At which shear strain between [1-100] and [0001] does TiVC2 (R-3m) attain a mean nearest-neighbour distance of 2.0744 Å (tolerance 0.0020 Å)? This is addressed with PET-OMAD-S calculations performed in UPET 0.3.1. Calculations are available only at the following settings: 0, +1.12, +2.25 and +3.38 %.

At 0 %, the initial calculation yields 2.0854 Å. An extreme setting was tried first. Its result was too high, which leaves only the settings on one side of it. Of these, +1.12 % is run next and gives 2.0746 Å. This meets the target of 2.0744 Å within tolerance, and the search stops.